Screening crystals that contain oxygen for a set maximum zone-centre phonon frequency without LO shift

We search 12 crystals that contain oxygen for a maximum zone-centre phonon frequency without LO shift of 452 cm⁻¹, allowing 20 cm⁻¹ either way. One candidate at a time, the maximum zone-centre phonon frequency without LO shift is calculated with PET-OMat-S in UPET. Earlier calculations provide the mean nearest-neighbour distance of every candidate, as listed here.

| candidate | structure | mean nearest-neighbour distance (Å) |
|---|---|---|
| Ti2CrNiO6 | R3 | 1.9280 |
| TiTaNb2O8 | Cm | 1.9372 |
| CrWO6 | P4/mmm | 1.8959 |
| La2V2O9 | C2/m | 1.9346 |
| TaO2 | P4_2/mnm | 2.0163 |
| Ta3SbN4O4 | Cm | 1.9537 |
| Ba2VNiO6 | P4/mmm | 2.1115 |
| HfNiO3 | R-3 | 2.0421 |
| InNiO3 | P4mm | 1.9627 |
| Ba2NiB6O12 | R-3 | 1.5296 |
| KGdO2 | R-3m | 2.4783 |
| MgCuO2 | P3m1 | 2.0329 |

When choosing among crystals that contain oxygen, it helps that a larger mean nearest-neighbour distance has mostly gone with a lower maximum zone-centre phonon frequency without LO shift in earlier results for such crystals. We let this guide the search. The first candidate is Ba2VNiO6, and its maximum zone-centre phonon frequency without LO shift comes out at 603 cm⁻¹. That is too high, so next we take a crystal with a larger mean nearest-neighbour distance: KGdO2, whose mean nearest-neighbour distance is 2.4783 Å. It gives 445 cm⁻¹. This crystal matches the target of 452 cm⁻¹, so the search ends after two runs.